Screening crystals of two elements for a target maximum zone-centre phonon frequency without LO shift

This search looks for a maximum zone-centre phonon frequency without LO shift of 58.98 cm⁻¹, within 10.00 cm⁻¹, among 15 crystals of two elements. Each candidate is calculated in turn, using MACE-MPA-0 in MACE.

Each candidate's mean atomic mass is already known. It is listed below.

| candidate | mean atomic mass (u) |
|---|---|
| BiTe (rock salt) | 168 |
| Re3Mo (Pmm2) | 164 |
| Li9Sn4 (P6_3/mmc) | 41 |
| Li9Pb4 (P6_3/mmc) | 69 |
| NbW (CsCl type) | 138 |
| Hf3Pt (Pm-3n) | 183 |
| Na3Bi (Fm-3m) | 69 |
| RuS2 (rutile) | 55 |
| Ca3Cd8 (Im-3m) | 93 |
| TiGe (rock salt) | 60 |
| PtS (P4_2/mmc) | 114 |
| CoRu7 (Cmmm) | 96 |
| ZnPt (P4/mmm) | 130 |
| TaFe3 (Fm-3m) | 87 |
| NbMo (Cmmm) | 94 |

The choice follows a trend seen in earlier results for crystals of two elements. When the mean atomic mass is higher, the maximum zone-centre phonon frequency without LO shift is mostly lower.

Candidate 1 is NbMo, with a result of 225.50 cm⁻¹.

The result is above the target. Next is BiTe, whose mean atomic mass is higher, at 168 u. It gives 58.55 cm⁻¹.

This is the crystal the search looked for.